At which biaxial strain in the (001) plane does the mean nearest-neighbour distance of HfTi2CrN4 (P2/m) reach 2.1492 Å, within 0.0010 Å? To answer this, we ran PET-OMat-S calculations in UPET 0.3.1. The available runs cover -0.8, 0, +0.8 and +1.6 %, and nothing in between or beyond.

At 0 %, the first result is 2.1363 Å.

So far the result is too low. We know that stretching a crystal usually moves its atoms apart, so the search moves to +0.8 %. That run gives 2.1427 Å.

A straight line through the last two runs reaches the target at about +1.61 %. The nearest available setting is +1.6 %, which gives 2.1497 Å.

This lands within the tolerance around the target of 2.1492 Å, so no further runs are needed.